At which biaxial strain in the (001) plane does the band gap of ZrO2 (P4_2/nmc) reach 4.025 eV, within 0.040 eV? This section answers the question with PBE calculations in the unnamed plane-wave code. Keep in mind that the settings are fixed in advance. Only -3, -1.5, 0, +1.5 and +3 % can be used.

A first calculation at +3 % yields 3.465 eV.

The first run was made at an extreme setting, and the result was below the target. This leaves settings on one side only. We therefore try 0 % next and obtain 4.035 eV.

This is within the tolerance, so the search ends after two runs.

For exactly 4.025 eV, interpolation between the runs gives a setting of about +0.05 %.